For Nb2Se5 (I4/mmm), which pressure gives a volume per atom of 39.1 Å³? A result within 0.2 Å³ counts. We find out with PBE in GPAW 26.7.0. Keep the available settings in mind. They are 0, 1, 2, 3 and 4 GPa, and nothing in between.

First run: at 0 GPa, we get 40.1 Å³. With the value too high, we look to what we know: pressure lowers the volume per atom. This points to 1 GPa, which gives 39.1 Å³. The search ends here, after two runs, since this result meets the target within the tolerance.